### A search over crystals that contain antimony for a chosen value of density

The question is which of 13 crystals that contain antimony reaches a density of 4.007 g/cm³, within 0.100 g/cm³. We answer it by calculating one candidate after the other with MACE-MPA-0+D3(BJ) in MACE 0.3.16.

The following table gives the mean atomic mass of all candidates, known before the search begins.

```
candidate	structure	mean atomic mass (u)
In5SbAs2P2	Imm2	90.8
Ba5CaSb2N2	I4/mmm	99.8
In3Sb3Te4SeS4	Cm	95.2
BiSb3Te3Se3	Cm	119.4
Al6SbAs5	P3m1	54.9
Bi2Sb2Te3Se3	Pm	128.1
ScGaIn2Sb4	P3m1	103.9
Al4Ga2SbAs3P2	P1	54.7
AlGaIn2Sb4	Fmm2	101.7
InBi4SbTe9	Cm	148.1
Ba4Sb2O	I4/mmm	115.5
Al4Sb3P	Pmm2	63.0
InAlSb2	F-43m	96.3
```

A useful guide comes from earlier results for crystals that contain antimony. Those with a higher mean atomic mass mostly have a higher density, so we pick candidates with this in mind. First we calculate Ba4Sb2O and find 5.361 g/cm³. The result is above the target. We therefore try In5SbAs2P2, with a lower mean atomic mass of 90.8 u, and obtain 5.277 g/cm³. The value lies above the target. Moving to a lower mean atomic mass, we calculate Al4Sb3P, whose mean atomic mass is 63.0 u, and get 3.982 g/cm³. That is close enough to the target of 4.007 g/cm³, so this crystal is our answer.